At which biaxial strain in the (11-20) plane does the volume per atom of Ge5Sn3 (P3m1) come to 26.676 Å³, within 0.050 Å³? This is answered with GFN1-xTB in tblite. The available runs are limited to -3, -2, -1 and 0 %.

The first run, at 0 %, gives 27.304 Å³. The next run uses -1 % and gives 27.043 Å³. This choice follows from the last result, which was too high, and from the fact that stretching a crystal usually gives it more volume. A straight line through the last two runs reaches the target at about -2.4 %. The nearest setting available is -2 %. It gives 26.805 Å³. A linear estimate from the last two runs puts the target near -2.5 %. The closest available setting is -3 %, which gives 26.569 Å³. The settings -3 % and -2 % are neighbours. The target of 26.676 Å³ lies between their results. Neither result is within the tolerance. The closest is -3 %, with 26.569 Å³. A straight line between the two results reaches the target at about -2.5 %.